Runs with PBEsol in VASP 6.6.1 are used to find the strain along [001] under uniaxial stress at which ZrHf3N4 (C2/m) has a volume per atom of 11.494 Å³, to within 0.010 Å³. Calculations are available only at the following settings: -2, -1, 0, +1 and +2 %.

The first run, at 0 %, gives 11.443 Å³. Because stretching a crystal usually gives it more volume, a value that is too low points the search towards +1 %, where the result is 11.492 Å³. This value is acceptable, being within the tolerance, and the search concludes with two runs in all.